Calculations with vdW-DF-cx in SIESTA are used to determine the biaxial strain in the (001) plane at which the density of Sr2TiO4 (I4/mmm) comes to 4.921 g/cm³, within a tolerance of 0.005 g/cm³. The calculations, however, can only be carried out at 0, +0.5, +1 and +1.5 %, and at no other settings.

At 0 %, the initial run gives a value of 5.024 g/cm³. The result up to this point is too high. It is known that stretching a crystal usually lowers its density, so the setting has to be shifted accordingly, and with +1 % the calculation gives 4.956 g/cm³. A straight line through the last two runs reaches the target at about +1.51 %. The nearest available setting is +1.5 %, and there the result is 4.923 g/cm³. This lies within the tolerance of the target, so the search ends here.